Here the candidates are 9 elemental crystals, and the target is a degree of spin polarisation near the Fermi level of 80.9 % within 0.6 %. We compute it with r2SCAN+rVV10 in VASP 6.6.1 for one crystal at a time. The table below lists the volume per atom for each candidate, taken from earlier calculations.

| candidate | structure | volume per atom (Å³) |
|---|---|---|
| Ni | bcc | 10.49 |
| Ir | bcc | 14.83 |
| Ni | I4/mmm | 10.54 |
| Ni | fcc | 10.45 |
| Co | fcc | 10.71 |
| Co | hcp | 10.48 |
| Fe | bcc | 11.61 |
| Ni | hcp | 10.45 |
| Co | P6_3/mmc | 10.60 |

Among elemental crystals, a larger volume per atom has so far mostly gone with a lower degree of spin polarisation near the Fermi level. This guides the choice of the next candidate. Starting with Ni (I4/mmm), we find a degree of spin polarisation near the Fermi level of 72.3 %. With the value too low, the next choice is Ni (hcp), which has a smaller volume per atom of 10.45 Å³ and gives 81.3 %. We have found the crystal we were looking for, after two runs.